At what strain along [100] under uniaxial stress is the mean nearest-neighbour distance of Al4Ni3 (C2/m) equal to 2.386 Å, within 0.001 Å? EAM calculations in LAMMPS 22 Jul 2025 give the answer. Runs are possible only at the following settings: -2.4, -1.6, -0.8 and 0 %.

Starting at 0 % gives 2.396 Å. The value so far is too high. Since stretching a crystal usually moves its atoms apart, the next setting is -0.8 %. It gives 2.391 Å. A straight line through the two latest runs points to about -1.60 %. The run at -1.6 %, closest to it, gives 2.386 Å. This meets the target of 2.386 Å within the tolerance, and the search ends after three runs.